## Matching a wanted formation energy within crystals that contain platinum

We are looking among 15 crystals that contain platinum for one with a formation energy of -0.39 eV/atom, give or take 0.03 eV/atom. Each candidate is calculated separately with vdW-DF-cx in VASP 6.6.1. Earlier calculations provide the volume per atom for every candidate, listed in the following table.

| candidate | structure | volume per atom (Å³) |
|---|---|---|
| Co3Ni3PtW | P-4m2 | 11.539 |
| Ta8NiPt3 | P422 | 16.885 |
| Ta8Ni3Pt | P422 | 15.820 |
| FeCoNiPt | Pmmm | 12.000 |
| PdPt | R-3m | 14.857 |
| MnNiPtRu | Pmmm | 12.737 |
| CoNiPtRu | Pmmm | 12.423 |
| NiPtRhRu | Pmmm | 13.238 |
| In2Pt | I4/mcm | 20.288 |
| NiPtIrRu | Pmmm | 13.412 |
| NbPt2 | Immm | 15.638 |
| Fe2Ni3Pt3 | P-4m2 | 12.690 |
| FePt | CsCl type | 13.764 |
| FeCo3Ni3Pt | P-4m2 | 11.221 |
| Al2Pt | antifluorite | 17.197 |

Among crystals that contain platinum, a larger volume per atom has mostly gone with a lower formation energy in earlier results. That guides which candidate we try.

The first candidate is CoNiPtRu, and its formation energy comes out as 0.10 eV/atom. Above the target, so a larger volume per atom is next: Ta8NiPt3 with 16.885 Å³. Result: -0.37 eV/atom. The search stops with this crystal, since it is the one we were looking for.